A search over crystals of space group I-42m that contain sulfur for a given density

The question here is which of 9 crystals of space group I-42m that contain sulfur has a density of 3.041 g/cm³, within 0.100 g/cm³. The density is calculated with PBEsol in GPAW, one candidate at a time.

Below, each candidate is listed with its mean atomic mass, which was known beforehand.

<table>
<tr><th>candidate</th><th>mean atomic mass (u)</th></tr>
<tr><td>ZnAu2GeS4</td><td>83</td></tr>
<tr><td>Li2GaInS4</td><td>41</td></tr>
<tr><td>Mg2ScCuS4</td><td>36</td></tr>
<tr><td>Zr3TiS8</td><td>48</td></tr>
<tr><td>CuAg2AsS4</td><td>60</td></tr>
<tr><td>Cu2HgPbS4</td><td>83</td></tr>
<tr><td>Zn2AlAgS4</td><td>49</td></tr>
<tr><td>ZrHf2SnS8</td><td>69</td></tr>
<tr><td>ZrZnCu2S4</td><td>51</td></tr>
</table>

The choice was guided by earlier results for crystals of space group I-42m that contain sulfur, where those with a higher mean atomic mass mostly had a higher density.

The first calculation, for Zn2AlAgS4, gave 4.092 g/cm³.

The result lies above the target. The next candidate was Mg2ScCuS4, with a lower mean atomic mass of 36 u, and it gave 2.758 g/cm³.

A straight line through the last two results puts the target at a mean atomic mass of about 39 u. Of the candidates left, Li2GaInS4 comes nearest, at 41 u, and it gave 3.214 g/cm³.

After three runs, the search has come up empty. Going by the results so far and the rule we used to steer it, the crystal we want should have a mean atomic mass between 36 u and 41 u, but none of the remaining candidates falls in that range. The closest we got was Li2GaInS4, at 3.214 g/cm³.